The aim was to find the number of layers at which the band gap of GaS (P6_3/mmc) came to 1.738 eV, within 0.030 eV. The runs used LDA in GPAW. Only a fixed set of settings was available for the simulations: 1, 2, 3 and 4 layers.

A first calculation at 2 layers yielded 1.956 eV. Too high, and with only one point the direction was unknown. A second run at 4 layers gave 1.634 eV. With the target somewhere between 2 layers and 4 layers, a run at 3 layers followed. The result was 1.721 eV. That settled it. The result lay within the tolerance, and three runs had been enough.